Searching films that contain tantalum for a target density of states near the Fermi level

Our task is to find, among 12 films that contain tantalum, a crystal with a density of states near the Fermi level of 0.716 states/eV per atom, within 0.020 states/eV per atom. Each candidate gets its own r2SCAN calculation in the unnamed code. Here is the mean nearest-neighbour distance for each candidate, taken from earlier calculations.

| candidate | crystal structure | film | mean nearest-neighbour distance (Å) |
|---|---|---|---|
| TaNbAl6(010) | C2/m | 3.8 Å | 2.6423 |
| TaNb3V2C6(100) | C2/m | 9.2 Å | 2.0966 |
| Ta2AsP(11-20) | P-6m2 | 5.0 Å | 2.5308 |
| Sc2Ta2GaAs(110) | F222 | 6.8 Å | 2.7012 |
| TaNb2N3(11-20) | P-6m2 | 5.9 Å | 2.1058 |
| TaNbRu2(110) | P4/mmm | 6.5 Å | 2.6515 |
| Ta4NbC5(100) | – | 9 Å, Ta at the surface | 2.1012 |
| Ta5Nb3Pd(100) | – | 10 Å, Nb at the surface | 2.7084 |
| Ti10Ta5Bi3P2(110) | – | 12 Å, P at the surface | 2.7689 |
| TaAsP(010) | C2/m | 5.0 Å | 2.4323 |
| TaW2Si6(100) | C2/m | 11.9 Å | 2.5623 |
| HfTaNbC3(110) | I4mm | 6.7 Å | 2.1801 |

If we look at earlier results for films that contain tantalum, a larger mean nearest-neighbour distance mostly comes with a higher density of states near the Fermi level. We choose the next candidate with that in mind. Our first calculation, for Ti10Ta5Bi3P2(110), gives a density of states near the Fermi level of 0.811 states/eV per atom. Since we're above the target, we try TaNbRu2(110), with its smaller mean nearest-neighbour distance of 2.6515 Å. It gives 0.731 states/eV per atom. This crystal fits 0.716 states/eV per atom, and the search ends here after two runs.